For WMo2C3 (P-6m2), we look for the thickness of a film with (11-20) faces that brings the mean nearest-neighbour distance to 2.0716 Å, allowing a tolerance of 0.0030 Å. Each run is an r2SCAN calculation in the unnamed code. The settings open to us are limited to 4.3, 5.8, 7.2 and 8.6 Å, so only these can be considered.

Our starting point is 5.8 Å. There the result is 2.0879 Å.
The result exceeds the target, and we do not yet know which way to go. So we try 7.2 Å, where the value is 2.1131 Å.
Since the last change went in the wrong direction, we turn to 4.3 Å, on the opposite side. The result is 2.0700 Å.
This is within the tolerance, so the search ends here.